This section searches 15 crystals that contain gallium for a crystal with a density of 6.849 g/cm³, allowing a deviation of 0.100 g/cm³. Calculations with PBEsol in SIESTA 5.4.2 are carried out for one candidate after another. Before the search, the mean atomic mass of all candidates is known. The values are given below.

```
candidate           structure  mean atomic mass (u)
LiGaTe2                  R-3m                  83.0
YGaRh3       cubic perovskite                  93.5
ScGa2InO6                  R3                  39.5
Li2GaPTe               P4/mmm                  48.4
Ga4InSb3N2                R3m                  78.7
GaIn4Sb3As2             I-4m2                 104.4
GaIn3AsN3                P3m1                  66.4
Sc2GaInO6                  Cm                  37.0
GaSb                   P4/mmm                  95.7
AlGa2Ag3S6               P31m                  56.9
NaGa2CuO4               P-6m2                  36.2
GaIn2As2P                P3m1                  80.0
MnGaPt2               Heusler                 128.7
GaAgSeS            I2_12_12_1                  72.2
BaZrGa2O6                 R32                  46.4
```

For crystals that contain gallium, earlier results show a general trend: where the mean atomic mass is higher, the density is mostly higher. This trend guides the choice.

The first candidate is Li2GaPTe, whose density comes out as 4.025 g/cm³.

The value falls short of the target. The next choice is Ga4InSb3N2, which has a higher mean atomic mass of 78.7 u, and the calculation gives 5.797 g/cm³.

A straight line through the last two results places the target at a mean atomic mass of about 96.7 u. Of the remaining candidates, GaSb comes nearest, with 95.7 u, and it gives 6.795 g/cm³.

Since this result is within the tolerance of the target value, the search among the candidates is complete.